# The Young's modulus of crystals that contain beryllium: a targeted search

The aim is to find, among 11 crystals that contain beryllium, a crystal whose Young's modulus is 84.8 GPa to within 4.0 GPa. Candidates were calculated one after another using PET-MAD-S 1.6 in UPET 0.3.1.

The following table lists the volume per atom of each candidate, taken from earlier calculations.

| candidate | structure | volume per atom (Å³) |
|---|---|---|
| Be2PbP2 | P-3m1 | 17.1 |
| BeAgN | P2_1/c | 11.6 |
| BeSiN2 | Pca2_1 | 8.5 |
| BeAg2GeS4 | I-42m | 19.8 |
| BeCdSeS | Pmm2 | 20.8 |
| Zn6BeHgS8 | P3m1 | 19.7 |
| ZnBe3Hg2Te6 | P3m1 | 27.7 |
| K4BeAsP | R3m | 32.9 |
| Be4HgSe4S | Imm2 | 18.7 |
| BeCd2SeS2 | Imm2 | 22.1 |
| BeS | wurtzite | 14.5 |

Among crystals that contain beryllium, a larger volume per atom has in earlier results mostly gone together with a lower Young's modulus, and the search makes use of this. The value obtained for Be2PbP2, the starting candidate, is 97.3 GPa. To lower the result, a candidate with a larger volume per atom is needed. Be4HgSe4S, at 18.7 Å³, gives 106.5 GPa. With Be4HgSe4S, the result departed from the target despite the rule of thumb. Other factors besides the volume per atom evidently play a part, and the search goes on. As the result exceeds the target, the search moves to a larger volume per atom. The next candidate, BeCdSeS (20.8 Å³), yields 79.9 GPa. Linear estimate from the last two results: a volume per atom of about 20.4 Å³. The closest remaining candidate is BeAg2GeS4, at 19.8 Å³. It gives 70.2 GPa. Against the rule of thumb, BeAg2GeS4 takes the result further from the target. This indicates that the volume per atom does not account for everything, and the search is continued. As the result falls short of the target, the search moves to a smaller volume per atom. The next candidate, Zn6BeHgS8 (19.7 Å³), yields 83.0 GPa. For Zn6BeHgS8, the value of 83.0 GPa is close enough to 84.8 GPa, and the search is complete.